The aim is a crystal among 9 films with (10-10) faces whose ionisation energy is 5.96 eV, within 0.04 eV. The ionisation energy is obtained with LDA in CP2K for one candidate after another. For each candidate, the band gap is known from earlier calculations:

| candidate | crystal structure | film | band gap (eV) |
|---|---|---|---|
| Cd3TeSe2(10-10) | – | 11 Å, Te at the surface | 0.73 |
| AlN(10-10) | wurtzite | 8.1 Å | 2.78 |
| Si5SnC6(10-10) | P31m | 14.3 Å | 1.74 |
| InN(10-10) | wurtzite | 6.1 Å | 0.63 |
| Na3Bi(10-10) | P6_3/mmc | 4.7 Å | 0.23 |
| SiC(10-10) | wurtzite | 13.4 Å, H-capped | 2.54 |
| Cs2ZrF6(10-10) | P-3m1 | 5.4 Å | 6.55 |
| AlGaCu2O4(10-10) | P-3m1 | 10.1 Å | 0.93 |
| ZnS(10-10) | wurtzite | 6.6 Å | 2.37 |

The choice among films with (10-10) faces is guided by earlier results. Within films with (10-10) faces, a larger band gap mostly comes with a higher ionisation energy.

1. For Cd3TeSe2(10-10), the first candidate, the ionisation energy comes out as 5.23 eV.
2. The result falls short of the target. Si5SnC6(10-10), whose band gap is larger at 1.74 eV, follows and gives 5.94 eV.

This crystal satisfies the target, and no further candidates are needed.